## Selecting from crystals of space group P4/mmm by minimum direct gap

The task is to find which of 9 crystals of space group P4/mmm has a minimum direct gap of 2.153 eV, within 0.050 eV. The minimum direct gap is calculated for one candidate at a time, with LDA+U in SIESTA 5.4.2. The crystal structures had been relaxed beforehand with a different method, PBE. Each candidate's mean atomic mass is known already. These values are listed below.

| candidate | mean atomic mass (u) |
|---|---|
| SrCaTi2O6 | 31.9 |
| ZrTiPb2O6 | 64.9 |
| Ca2TiSnO6 | 34.3 |
| Ba4Ti5PbO15 | 49.4 |
| SrCaHf2O6 | 58.1 |
| SrCaZr2O6 | 40.6 |
| HfTiPb2O6 | 73.7 |
| Ba2HfTiO6 | 59.7 |
| Ba2ZrTiO6 | 51.0 |

Earlier results for crystals of space group P4/mmm show that those with a higher mean atomic mass mostly have a smaller minimum direct gap, and we use this to guide the choice of the next candidate.

Beginning with Ba2HfTiO6, we find a minimum direct gap of 2.292 eV.

That is too high, so the next candidate should have a higher mean atomic mass: ZrTiPb2O6, with 64.9 u, which gives 2.160 eV.

This is the crystal we were looking for, so the search ends here after two runs.